## Crystals of space group P2/m screened for a target effective hole mass

Out of 12 crystals of space group P2/m, one with an effective hole mass of 1.73 mₑ is wanted, within 0.06 mₑ. The effective hole mass of each candidate is calculated separately, with mBJ in VASP 6.6.1. Before these calculations, the structures were relaxed with PBEsol.

From earlier calculations, the band gap is already known for each candidate. The values are as follows.

```
candidate,band gap (eV)
ScAl2GaN4,2.831
HfGeSn2O8,3.344
ScAlIn2N4,2.029
Mg4TeSe2S,1.687
YSc5N6,0.909
KYSO,3.520
YSc2Al3N6,1.691
CaMgZn4As4,0.779
YSc2AlN4,1.227
YAl5N6,2.872
YScAl2N4,1.601
TaSbO5,1.971
```

Earlier results for crystals of space group P2/m show that those with a larger band gap mostly have a larger effective hole mass. This guides the choice of candidates. The search begins with YScAl2N4. Its effective hole mass is 0.56 mₑ. Since the value is too low, the next choice is HfGeSn2O8, with a larger band gap of 3.344 eV. The result is 1.93 mₑ. A linear estimate from the last two results places the target near a band gap of 3.090 eV. The closest remaining candidate is YAl5N6 (2.872 eV), which gives 0.63 mₑ. After three runs, the search ends without a match. The results so far, together with the rule that guided the search, place the wanted crystal at a band gap between 2.872 eV and 3.344 eV. None of the remaining candidates falls in that range. The closest result was that of HfGeSn2O8, at 1.93 mₑ.